# Screening crystals of space group P4/mmm that contain cobalt by density

There are 14 crystals of space group P4/mmm that contain cobalt to choose from, and the one wanted has a density of 8.743 g/cm³, to within 0.200 g/cm³. Its density is found by calculations with PBEsol in VASP, done for one candidate after another. For every candidate, the mean atomic mass is already available, as shown below.

```
candidate   mean atomic mass (u)
CoNi6Sn                    66.23
CoAu                      127.95
Ga3Co                      67.03
Co2RhRu                    80.46
Lu2Ga8Co                   87.88
Mn2Co4PbSb                 84.32
Fe9Co5Ni2                  57.17
Al4Co15                    52.21
FeCo6Sb                    66.40
CoNiH2                     29.91
Co2NiSi3                   43.47
FeCo2Pt                    92.20
Mn4Co3Pt                   73.95
Mn5Co4Ni                   56.91
```

Previous results for crystals of space group P4/mmm that contain cobalt indicate that the density is mostly higher where the mean atomic mass is higher. This relation guided the search. Starting with FeCo6Sb, the density comes out as 9.645 g/cm³. Since the result is above the target, a crystal with a lower mean atomic mass is chosen next. This is Mn5Co4Ni, whose mean atomic mass is 56.91 u, and it gives 8.398 g/cm³. A straight line through the two latest results points to a mean atomic mass near 59.54 u. The remaining candidate closest to this is Fe9Co5Ni2 (57.17 u). The calculation yields 8.617 g/cm³. Since this lies within the tolerance, this crystal is the one being searched for.